The biaxial strain in the (0001) plane at which GaAs (wurtzite) reaches the wanted minimum direct gap

We looked for the biaxial strain in the (0001) plane that brings the minimum direct gap of GaAs (wurtzite) to 0.967 eV, with a tolerance of 0.010 eV, using G0W0@PBE in VASP. We did not relax the structures in this step. They had already been relaxed with PBEsol. The runs were limited to -1.5, -0.75, 0, +0.75 and +1.5 %, so no other settings were available to us.

At 0 %, the result is 1.180 eV. This is too high, and one run cannot tell us which way to go, so we tried +0.75 % next. It gives 1.091 eV. The linear estimate from the last two runs is about +1.79 %. We used +1.5 %, the nearest available setting, which gives 0.960 eV. That is within the tolerance, so the search stops here.